The aim is to find the share of S replaced by Se that brings the mean nearest-neighbour distance of Na2S (antifluorite) to 2.8310 Å, within 0.0040 Å. This is done by a sequence of calculations with PET-OMAD-S in UPET 0.3.1. The settings open to calculation are restricted to 0, 25, 50, 75 and 100 %.

At 50 %, the first run yields 2.8589 Å.

Because the value is too high and the direction of the required change is not yet known, a second calculation is performed at 0 %. The result is 2.8177 Å.

A straight line drawn through the last two points meets the target at about 16 %. The next run is carried out at the nearest available setting, 25 %, with the result 2.8384 Å.

The target of 2.8310 Å lies between the results for the neighbouring settings 0 % and 25 %, but neither result falls within the tolerance. The closest is obtained at 25 %, with 2.8384 Å. A linear interpolation between the two results reaches the target at about 16 %.

For reference, the runs are summarised below in the sequence in which they were made.

```json
[
  {"share replaced (%)": 50, "mean nearest-neighbour distance (Å)": 2.8589},
  {"share replaced (%)": 0, "mean nearest-neighbour distance (Å)": 2.8177},
  {"share replaced (%)": 25, "mean nearest-neighbour distance (Å)": 2.8384}
]
```